Adjusting the biaxial strain in the (0001) plane to set the density of Ni3PtSi4 (R3)

We seek the biaxial strain in the (0001) plane at which Ni3PtSi4 (R3) has a density of 8.329 g/cm³, to within 0.010 g/cm³, and determine it with PET-OMat-S calculations in UPET 0.3.1. Only a discrete set of settings can be examined here, namely -4.5, -3, -1.5 and 0 %.

The search starts at 0 %, where the calculation gives 8.142 g/cm³. It helps here to recall that stretching a crystal usually lowers its density. The value obtained so far is too low, so the next run uses -3 %, on the side this indicates, and yields 8.285 g/cm³.

A straight line through the last two runs reaches the target at about -3.9 %. The nearest setting available is -4.5 %, which gives 8.332 g/cm³. The target of 8.329 g/cm³ is thus met within the tolerance, and the search ends.